Target: maximum zone-centre phonon frequency without LO shift of VAlFe2 (Heusler) at 402 cm⁻¹ ± 2 cm⁻¹. Variable: biaxial strain in the (110) plane. Method PBE, program GPAW. Runs are available only at -2, -1, 0, +1 and +2 %.

Start at +2 %. Result: 373 cm⁻¹. Result of the first run is below the target. That run already sat at the limit of the range, so the search can only move one way. +1 % gives 374 cm⁻¹. Still short of the target. Further on at 0 % gives 375 cm⁻¹. Continue further, to -1 %: 389 cm⁻¹. A line through the last two results gives about -1.9 %. Nearest setting is -2 %, result 403 cm⁻¹. That meets the tolerance. No further runs needed.